The question is at which strain along [100] under uniaxial stress the minimum direct gap of Na2LaYO4 (C2/m) reaches 4.040 eV, within 0.005 eV. We answer it with LDA (VWN) calculations in FLEUR MaX-R8.1. The structures weren't relaxed again. They had been relaxed with r2SCAN before. The set of possible runs is limited to -3, -2, -1 and 0 %.

Our first setting is 0 %, and it gives 3.999 eV. So the opening run was at the edge of the range, and it gave too low a value. There is no room to go further out, which means every remaining candidate is on one side. We take -2 % next and get 4.073 eV. A straight line through the last two results hits the target at roughly -1.1 %. The nearest setting to that is -1 %, which gives 4.037 eV. This is close enough to the target of 4.040 eV, and we can stop.